For ZrHfO4 (Pc), the pressure is adjusted until the lattice parameter a comes to 5.053 Å, within 0.006 Å. The lattice parameter a is calculated with PBE in CP2K. Runs are available only at 0, 2.5, 5, 7.5 and 10 GPa.

Starting at 2.5 GPa, the calculation gives 5.120 Å. The last result was too high. The next setting was chosen on the side indicated by a known effect. That effect is that pressure usually shortens the lattice parameters. With 5 GPa, the value is 5.085 Å. A straight line through the last two results meets the target near 7.3 GPa. The run at 7.5 GPa gives 5.051 Å. This value lies close enough to the target of 5.053 Å. The search is complete.